## Biaxial strain in the (0001) plane and the density of Si3N4 (P31c)

At which biaxial strain in the (0001) plane does the density of Si3N4 (P31c) come to 3.120 g/cm³, within 0.010 g/cm³? I used PBE calculations in VASP 6.6.1 to find out. The answer has to come from runs at -3, -1.5, 0, +1.5 and +3 %, as I cannot run at any other setting.

A first calculation at -3 % gives 3.253 g/cm³. The current value is too high. From physics, stretching a crystal usually lowers its density. The next setting is therefore 0 %, and there the value is 3.117 g/cm³. I accepted this value, since it lies within the tolerance, and made no further runs. Between the runs, an interpolation puts exactly 3.120 g/cm³ at about -0.07 %.